The task is to find the pressure that brings the band gap of BaCaHfTiO6 (I-4) to 2.840 eV, within 0.009 eV. Each run is an LDA calculation in VASP 6.6.1. Runs are available only at 0, 2.5, 5, 7.5 and 10 GPa.

The search starts at 0 GPa, which gives 2.748 eV. The search starts at the edge of the range of settings. That first value is already too low. So every remaining candidate lies on one side. Next comes 2.5 GPa. The result is 2.795 eV. The last two runs define a straight line. That line hits the target at roughly 4.9 GPa. The run at 5 GPa, the nearest setting, gives 2.838 eV. The target was 2.840 eV. This result lies within the tolerance, so we stop after three runs.

The table lists every run described above, in the order in which it was made.

| pressure (GPa) | band gap (eV) |
|---|---|
| 0 | 2.748 |
| 2.5 | 2.795 |
| 5 | 2.838 |